Finding the pressure that gives VSi2B (R3m) a set mean nearest-neighbour distance

The question is which pressure brings the mean nearest-neighbour distance of VSi2B (R3m) to 2.2226 Å, within 0.0020 Å. Each run uses PBE in GPAW. Available settings for runs: 0, 2, 4 and 8 GPa, and none in between.

Run one: 0 GPa, with 2.2310 Å. Because pressure usually brings the atoms closer together, a value that is too high points to 4 GPa. That setting gives 2.2143 Å. A straight line through the last two runs reaches the target at about 2.0 GPa. The nearest available setting, 2 GPa, gives 2.2225 Å. The result lies within tolerance, and the search is complete after three runs.